### Target density for ZnS (zinc blende): search over pressure

The aim is to find the pressure at which ZnS (zinc blende) has a density of 4.33 g/cm³, to within 0.03 g/cm³. Calculations use AM05 in ABINIT 10.8.3. Calculations can be done at 0, 3, 6, 9 and 12 GPa only, which sets the resolution of the answer.

At 0 GPa, the first result is 4.19 g/cm³. The value so far is too low. Since pressure raises the density, the next run moves to 3 GPa. It gives 4.35 g/cm³. With this, the target is met and the search is complete.